The aim is the pressure giving CdTe (zinc blende) a volume per atom of 30.61 Å³, within 0.20 Å³, found by PBEsol calculations in Quantum ESPRESSO 7.5. The computed data cover only the settings 0, 1.5, 3 and 6 GPa.

The first run, at 0 GPa, gives 34.21 Å³. The value so far is too high. Since pressure lowers the volume per atom, the next run uses 3 GPa, which gives 32.14 Å³. A linear estimate places the target at about 5.2 GPa. The run at the nearest setting, 6 GPa, yields 30.62 Å³. This is within the tolerance of the target, and the search ends.